Which of 8 crystals that contain zirconium has a bulk modulus of 168 GPa, within 7 GPa? We calculate the bulk modulus for one candidate at a time, with GFN1-xTB in tblite 0.8.0.

The table below shows the volume per atom for each candidate, taken from earlier calculations.

```
candidate           volume per atom (Å³)
ZrTi2MoS8 (C2/m)                  19.859
ZrTi4N5 (R-3m)                     9.338
ZrTi5C2N2 (C2)                    11.565
ZrSi3C4 (Amm2)                    12.462
ZrSi5N8 (I-4)                     11.024
Zr4CuAuSe8 (F-43m)                23.726
ZrSi5N8 (R-3m)                     9.485
ZrNbMo4S12 (Cm)                   17.807
```

We draw on earlier results for crystals that contain zirconium. In these, a larger volume per atom mostly means a lower bulk modulus. That steers the choice.

ZrSi5N8 (R-3m) goes first. It gives 227 GPa. Above the target. Next comes ZrSi3C4, with a larger volume per atom of 12.462 Å³. It gives 173 GPa. That matches the target of 168 GPa, and we stop here after two runs.